**Crystals that contain indium with a target effective hole mass: a computational search**

Among 12 crystals that contain indium, we seek one with an effective hole mass of 0.59 mₑ within 0.05 mₑ. The effective hole mass is calculated for one candidate at a time with mBJ in VASP. All calculations were performed on structures previously relaxed at the r2SCAN level.

The minimum direct gap of each candidate, known from earlier calculations, is listed below.

| candidate | minimum direct gap (eV) |
|---|---|
| ScGa2In3N6 (C2/m) | 2.6 |
| ScIn3N4 (Pm) | 1.7 |
| AlInAg2Te4 (I-4) | 1.4 |
| YIn4N5 (I4/m) | 1.9 |
| Y2In3BN6 (Cm) | 1.7 |
| AlGaIn2Sb4 (P-4m2) | 0.7 |
| ScAl3In4N8 (Pm) | 2.0 |
| AlGa4In3N8 (Pm) | 1.9 |
| In2BN3 (P6_3mc) | 1.3 |
| ScInO3 (P6_3/mmc) | 4.2 |
| Al8In2Sb5P5 (Cm) | 1.0 |
| In6WO12 (R-3) | 4.0 |

The choice of the next candidate is informed by earlier results for crystals that contain indium, in which the effective hole mass tends to be larger where the minimum direct gap is larger. Calculation of the effective hole mass of AlInAg2Te4, the first candidate, gives 0.39 mₑ. This result is too low, so a crystal with a larger minimum direct gap is chosen next: ScIn3N4, with a minimum direct gap of 1.7 eV. It gives 0.56 mₑ. Its result meets the target of 0.59 mₑ, so this is the crystal that was looked for.